Among 12 crystals that contain tellurium, we seek one whose longitudinal speed of sound is 3.513 km/s, to within 0.040 km/s. Each candidate is calculated in turn with PET-OMAD-S, using UPET 0.3.1. Each candidate's mean atomic mass is known already, and the table below lists it.

```json
[
  {"candidate": "Cd2TeSe", "structure": "Cm", "mean atomic mass (u)": 107.85},
  {"candidate": "AlAgSiTe3Se", "structure": "P1", "mean atomic mass (u)": 89.24},
  {"candidate": "CdHgTeSe", "structure": "P3m1", "mean atomic mass (u)": 129.89},
  {"candidate": "GeSnTeSe", "structure": "R3m", "mean atomic mass (u)": 99.48},
  {"candidate": "Cd4TeSe2S", "structure": "P3m1", "mean atomic mass (u)": 95.91},
  {"candidate": "MgZnTe2", "structure": "R3m", "mean atomic mass (u)": 86.22},
  {"candidate": "Zn6HgTe7", "structure": "R3m", "mean atomic mass (u)": 106.15},
  {"candidate": "Pb4TeSe3", "structure": "Pm-3m", "mean atomic mass (u)": 149.16},
  {"candidate": "Cd4Te3Se", "structure": "Amm2", "mean atomic mass (u)": 113.93},
  {"candidate": "MgGeTeSe", "structure": "P4/mmm", "mean atomic mass (u)": 75.88},
  {"candidate": "Cd4SnTe4Se", "structure": "R3m", "mean atomic mass (u)": 115.77},
  {"candidate": "MgCdTeSe", "structure": "P4/mmm", "mean atomic mass (u)": 85.82}
]
```

The choice is guided by a tendency seen in earlier results for crystals that contain tellurium: a higher mean atomic mass mostly goes with a lower longitudinal speed of sound.

1. The first calculation, for Pb4TeSe3, yields a longitudinal speed of sound of 2.995 km/s.
2. As the result is too low, we proceed to Cd4SnTe4Se, whose mean atomic mass of 115.77 u is lower. The calculation gives 3.385 km/s.
3. A straight line through the last two results puts the target at a mean atomic mass of about 104.81 u. Of the remaining candidates, Zn6HgTe7 comes nearest (106.15 u), and it gives 3.487 km/s.

The value is within the tolerance of the target, and this crystal is the one sought.